The question is: what biaxial strain in the (001) plane brings the in-plane stress of Ga7Sb3P4 (Cm) to -0.817 GPa, to within 0.200 GPa? The calculations use PET-MAD-S 1.6 in UPET 0.3.1. Only the following settings can be used in a run: -1.5, -0.75, +0.75 and +1.5 %.

Run 1 is at +0.75 % and gives 0.958 GPa. At this point the result is too high. It is known that more stretching needs more tensile stress. Applying this, the next setting is -0.75 %, and the run gives -0.877 GPa. The value is close enough to the target of -0.817 GPa, so no further run is needed. If we interpolate between the runs, the setting for exactly -0.817 GPa is about -0.701 %.